**Which biaxial strain in the (100) plane gives Hf2GeO6 (C222) the in-plane stress we want?**

For Hf2GeO6 (C222), which biaxial strain in the (100) plane gives an in-plane stress of -0.560 GPa, within 0.090 GPa? I find out by running CHGNet 0.3.0 calculations in the chgnet package. I can only run the calculations at -2, -1, +1 and +2 %, so the answer must be picked from these settings.

At +2 %, the first result is 0.942 GPa.

The value so far is too high. Since more stretching needs more tensile stress, I know which side to search on, and I try -1 % next. It gives -0.551 GPa. That is within the tolerance, which ends the search.